### Mean nearest-neighbour distance of SiGe5Sn2 (P3m1) and the strain along [0001] under uniaxial stress required for a given value

The task is to find the strain along [0001] under uniaxial stress at which SiGe5Sn2 (P3m1) has a mean nearest-neighbour distance of 2.493 Å, to within 0.001 Å. The answer is sought through PBEsol calculations in VASP 6.6.1. Results can be obtained at 0, +0.75, +1.5 and +2.25 % and at no other setting.

The initial run is made at +2.25 % and gives 2.505 Å. The search has so far produced a value that is too high. Because stretching a crystal usually moves its atoms apart, it proceeds to +1.5 %, where the result is 2.499 Å. From the last two runs, a linear estimate puts the target at about +0.75 %. At +0.75 %, the nearest setting to this, the result is 2.493 Å. That result lies within the tolerance, and the search is complete.